At which pressure does the density of Si3Ge3Sn2 (P3m1) come to 4.817 g/cm³, within 0.030 g/cm³? I tried to answer this with PET-OMAD-S calculations in UPET 0.3.1. Only the following settings could be computed: 0, 2, 4 and 8 GPa.

I started at 8 GPa and got 5.102 g/cm³. So far the value was too high. It is well established that pressure raises the density, so the next setting to try was 4 GPa, and it gave 4.879 g/cm³. Fitting a straight line to the last two runs points to about 2.9 GPa. The nearest setting, 2 GPa, gives 4.753 g/cm³. Here the search comes up empty. The results for 2 GPa and 4 GPa, two neighbouring settings, lie on either side of the target of 4.817 g/cm³, but both fall outside the tolerance. 4 GPa is the closer, giving 4.879 g/cm³, and a straight line between the two reaches the target near 3.0 GPa.

I have gathered all of these runs in the table that follows, listed in the order I ran them.

| pressure (GPa) | density (g/cm³) |
|---|---|
| 8 | 5.102 |
| 4 | 4.879 |
| 2 | 4.753 |